For KNbO3 (R3m), we look for the biaxial strain in the (0001) plane giving a density of 4.297 g/cm³, accepting results within 0.010 g/cm³. The calculations use LAK in VASP 6.6.1. The workflow supports runs at the following settings only: -2, -1, 0, +1 and +2 %.

The first run, at 0 %, gives 4.389 g/cm³. Because stretching a crystal usually lowers its density and the current value is too high, the workflow selects +1 % as the next setting. It returns 4.326 g/cm³. The change was in the right direction but too small, so we go further, to +2 %, which yields 4.262 g/cm³. No setting meets the tolerance. The target of 4.297 g/cm³ lies between the results for the neighbouring settings +1 % and +2 %, but neither is close enough. The nearer is +1 %, at 4.326 g/cm³. A straight line between the two results reaches the target at about +1.5 %.